**A crystal with a target electronic permittivity among crystals of space group P6_3/mmc that contain oxygen**

To find which of 9 crystals of space group P6_3/mmc that contain oxygen comes within 0.100 of an electronic permittivity of 2.920, I ran r2SCAN in the unnamed plane-wave code for one candidate at a time.

Previous calculations provide the minimum direct gap for all candidates, as follows:

| candidate | minimum direct gap (eV) |
|---|---|
| YAgO2 | 3.2 |
| MgO | 4.1 |
| YCuO2 | 3.0 |
| LiO | 2.8 |
| YAuO2 | 3.1 |
| GaCuO2 | 2.2 |
| LiTaO2 | 2.1 |
| Ba3BPO3 | 2.0 |
| LiLaO2 | 3.8 |

In earlier results for crystals of space group P6_3/mmc that contain oxygen, the electronic permittivity was mostly lower where the minimum direct gap was larger. I took this as the guide for the search. GaCuO2 comes first. The calculation gives 5.472. The result is above the target, so I took LiLaO2, with a larger minimum direct gap of 3.8 eV. It gives 3.322. A straight line through the last two results puts the target at a minimum direct gap of about 4.1 eV. Of those left, MgO comes nearest (4.1 eV), and it gives 2.824. That meets the target of 2.920, and the search stops after three runs.